# Which of the crystals of space group I4_122 has the wanted volume per atom

Here are 8 crystals of space group I4_122. We want one whose volume per atom comes to 18.1 Å³, within 0.4 Å³. Candidates are calculated one after another with PBE in VASP. For every candidate, the mean atomic mass is already known:

```
candidate	mean atomic mass (u)
Al	27.0
P	31.0
BC	11.4
GaAs2	73.2
Si	28.1
Ge	72.6
SiO2	20.0
ScH2	15.7
```

Among crystals of space group I4_122, a higher mean atomic mass usually goes with a larger volume per atom. The search uses this as a guide.

We start with GaAs2. The calculation gives 25.1 Å³. That is too high, so the next candidate should have a lower mean atomic mass. The choice is Si, whose mean atomic mass is 28.1 u. It gives 18.0 Å³. The result falls within the tolerance. This is the crystal the search set out to find.